A density of 7.969 g/cm³, to within 0.300 g/cm³, is wanted from among 14 crystals of space group C2/m. The density is worked out in MACE with MACE-MPA-0, one crystal at a time.

The candidates, with their known mean atomic mass:

| candidate | mean atomic mass (u) |
|---|---|
| MgTa2O6 | 53.6 |
| Cu3Au5Sn8 | 132.8 |
| FeNi | 57.3 |
| Co3NiSi8 | 38.3 |
| LuGaAg2O4 | 65.6 |
| TaMoC2 | 75.2 |
| Ti3GeO8 | 28.7 |
| MgZnGeO4 | 32.3 |
| Fe7Co | 56.2 |
| Li2PdO2 | 30.5 |
| NbO2 | 41.6 |
| Mg2ZnC3N6 | 19.5 |
| ZrHfTi4N6 | 45.4 |
| Mg3ZnS4 | 33.3 |

Among crystals of space group C2/m, a higher mean atomic mass has mostly gone with a higher density in earlier results. The search uses this as a guide, within crystals of space group C2/m.

FeNi is calculated first and gives 8.320 g/cm³.

Since the value is too high, MgTa2O6 is chosen for its lower mean atomic mass of 53.6 u. Its result is 6.964 g/cm³.

Too low. The next candidate should have a higher mean atomic mass, so Fe7Co (56.2 u) is tried. It gives 7.890 g/cm³.

The crystal matches the target of 7.969 g/cm³, so no further crystals need checking.